Which of the crystals of space group Pmmm that contain gold reaches the wanted volume per atom

The aim is to find, among 11 crystals of space group Pmmm that contain gold, one with a volume per atom of 12.79 Å³, within 0.20 Å³. Candidates are calculated one after another with PET-OMat-S in UPET.

The known mean atomic masses of the candidates are listed below.

| candidate | mean atomic mass (u) |
|---|---|
| Ni2AuIr | 126.6 |
| LiCdAu2Pt4 | 161.7 |
| Mn2AlAu | 83.5 |
| CoNiAuSn | 108.3 |
| Zn6Ni5Au | 73.6 |
| Fe2Ni3Au3 | 109.8 |
| Zn4AuPd2Pt | 108.3 |
| InCuAu2 | 143.1 |
| Ce4Cu2AgAu | 124.1 |
| Fe4Co2AgAu | 80.8 |
| MnAlNiAu | 84.4 |

For crystals of space group Pmmm that contain gold, earlier results show that the volume per atom is mostly larger where the mean atomic mass is higher. This helps in choosing which candidate to try.

The first calculation, for InCuAu2, gives 17.47 Å³. The result is above the target. A crystal with a lower mean atomic mass is next, MnAlNiAu at 84.4 u, and it gives 13.95 Å³. The value lies above the target, so the next candidate needs a lower mean atomic mass. Zn6Ni5Au, with 73.6 u, gives 12.71 Å³. That settles it: this is the crystal that was looked for.